This search concerned the biaxial strain in the (100) plane needed for LiBeAs (P4/nmm) to reach a volume per atom of 14.455 Å³, within 0.070 Å³. The volume per atom was calculated with LDA, using Quantum ESPRESSO. Runs were possible at -3, -1.5, 0, +1.5 and +3 % and at no intermediate or further settings.

A first run was made at 0 % and gave 13.657 Å³.

The result up to this point had been too low. As stretching a crystal usually gives it more volume, +3 % lay on the side that should correct this, and it gave 14.422 Å³.

This was within the tolerance, and the search ended there.